We vary the share of S replaced by Te for GeSnS3 (P2_1/c). The goal is a volume per atom of 30.0 Å³, within 0.5 Å³. The calculations use rVV10 in the unnamed plane-wave code. The runs are limited to 0, 16.7, 50, 75 and 100 %.

The first run is at 16.7 %. It gives 27.4 Å³. This value is too low. One run does not show which way to go. So we make a second run at 75 %. It gives 32.4 Å³. The last two runs give a linear estimate of about 47 %. The nearest available setting is 50 %. There we get 30.2 Å³. This result matches 30.0 Å³ within the tolerance. So the search is complete.